The task is to find the strain along [001] under uniaxial stress that brings the transverse strain of Al2SbAs (P-4m2) to 0.823 %, within 0.080 %, using PBEsol in CP2K. Here the choice is fixed in advance: a run is possible at -2.4, -1.2, +1.2 and +2.4 % and at no other setting.

We start at +1.2 % and get -0.384 %. With the value too low, and given that a crystal that is stretched in one direction usually shrinks across it, the next setting to try is -2.4 %. It gives 0.810 %. That is within the tolerance, so we stop.